**Tuning the strain normal to the plane of Sc3Al2GaN6 (Amm2) through the biaxial strain in the (100) plane**

The question was at which biaxial strain in the (100) plane the strain normal to the plane of Sc3Al2GaN6 (Amm2) reached -1.0 %, within 0.2 %. We answered it with PBEsol calculations in Quantum ESPRESSO. We could run the calculations at -2.4, -1.2, +1.2 and +2.4 % and at no other settings.

The first run was at -1.2 %. It gave 0.9 %. So far the result was too high. It is known that a crystal that is stretched in a plane usually gets thinner across it. That pointed to +2.4 % as the next setting. The run gave -1.6 %. We drew a straight line through the last two results. It hit the target near +1.5 %. We ran the closest setting, +1.2 %, and got -0.9 %. This lay within the tolerance of the target, so we stopped.